# Search among crystals that contain platinum for a crystal with a prescribed c-axis phonon-limited resistivity at 300 K

To find a crystal among 11 crystals that contain platinum with a c-axis phonon-limited resistivity at 300 K of 6 μΩ cm (within 1 μΩ cm), candidates were calculated one after another at the r2SCAN level using the unnamed code.

The following table collects the Fermi velocities of the candidates, which are known from earlier calculations.

```
candidate  structure  mean Fermi velocity (×10⁵ m/s)
Au3Pt          P-6m2                           9.673
NbPtRu2       P4/mmm                           4.846
PdPt2         I4/mmm                           3.436
PtIr            R-3m                           5.076
CuPt          P4/mmm                           4.020
AgPt2         I4/mmm                           3.518
ZnPt          P4/mmm                          11.946
PtRu         WC type                           3.730
CuPt3         I4/mmm                           2.706
TaAlCoPt        P4mm                           3.774
PtRh          P4/nmm                           3.577
```

Since earlier results for crystals that contain platinum show that a higher Fermi velocity mostly goes with a lower c-axis phonon-limited resistivity at 300 K, the candidates are chosen with this in mind. Calculated first, PdPt2 has a c-axis phonon-limited resistivity at 300 K of 11 μΩ cm. As the result is too high, PtIr was taken next because of its higher Fermi velocity, 5.076 ×10⁵ m/s, and it gives 8 μΩ cm. With the result above the target, we turned to Au3Pt, whose Fermi velocity of 9.673 ×10⁵ m/s is higher, and found 6 μΩ cm. This matches the target of 6 μΩ cm within the tolerance, so this crystal is the one in question.